Pressure as a route to a target volume per atom in LaMnPS (P4/nmm)

Which pressure gives LaMnPS (P4/nmm) a volume per atom of 16.447 Å³, within 0.080 Å³, is determined here by calculations with PBEsol in VASP. Runs could be performed at 0, 4, 8 and 12 GPa and at no other settings.

At 0 GPa, the first run yields 17.942 Å³.

The value so far was too high. Since pressure lowers the volume per atom, the next run moved to 8 GPa, which gave 16.867 Å³.

The last two runs, joined by a straight line, point to about 11.1 GPa. The closest available setting, 12 GPa, gives 16.436 Å³.

The result falls within the tolerance, which concluded the search.